Which of 14 crystals that contain indium has a band gap of 1.463 eV, within 0.100 eV? We calculate the band gap with PBE in VASP 6.6.1, one candidate at a time. All calculations start from structures previously relaxed with LDA.

For all candidates, the mean atomic mass is known in advance:

| candidate | mean atomic mass (u) |
|---|---|
| Sc2AlInN4 (Pmm2) | 36 |
| GaInPd4 (P-6m2) | 102 |
| InCuTe2 (P4/mmm) | 108 |
| ScGaInN3 (C2/m) | 45 |
| GaInNi4 (P-6m2) | 70 |
| Cs2In2Br3F3 (R3m) | 79 |
| Sc2AlGaIn2N6 (C2) | 42 |
| Al4GaInN6 (P3m1) | 31 |
| Sc2AlInO6 (R3) | 33 |
| InMo3Se3 (P6_3/m) | 91 |
| InAlSb2 (R3m) | 96 |
| YScInN3 (C2/m) | 48 |
| InAlSb2 (Ima2) | 96 |
| GaInSb2 (Pmn2_1) | 107 |

For crystals that contain indium, earlier results suggest that the band gap is mostly smaller where the mean atomic mass is higher. We use this as a guide. The first candidate is InCuTe2, and its band gap comes out as 0.000 eV. The value is too low. GaInNi4, whose mean atomic mass is lower at 70 u, comes next and gives 0.000 eV. Because the last result is too low, the next choice is Al4GaInN6, a crystal with a lower mean atomic mass (31 u). It gives 1.565 eV. We next take Sc2AlInO6, whose mean atomic mass of 33 u is closest to the linear estimate of 34 u from the last two results. It gives 3.818 eV. This goes against the rule: Sc2AlInO6 is further from the target, not closer. The mean atomic mass evidently does not decide everything, and the search goes on. Since the result is above the target, the next candidate should have a higher mean atomic mass. We choose ScGaInN3 (45 u), which gives 1.491 eV. This matches the target of 1.463 eV within the tolerance, so this crystal is the one we were looking for, found after five runs.